Control of the mean nearest-neighbour distance of FeCoSi4 (R-3m) by way of the pressure

At which pressure does the mean nearest-neighbour distance of FeCoSi4 (R-3m) reach 2.319 Å, within 0.004 Å? Calculations with PET-OMat-S in UPET are used to find out. Calculations are available only at 0, 5, 10 and 15 GPa.

The first run, at 0 GPa, gives 2.330 Å.

The value so far is too high. Since pressure usually brings the atoms closer together, the next setting is 5 GPa. It gives 2.309 Å. The target of 2.319 Å falls between the results of the neighbouring settings 0 GPa and 5 GPa. Both results lie outside the tolerance, so no setting is found. Of the two, 5 GPa comes closest, with 2.309 Å. Interpolating linearly gives about 2.6 GPa.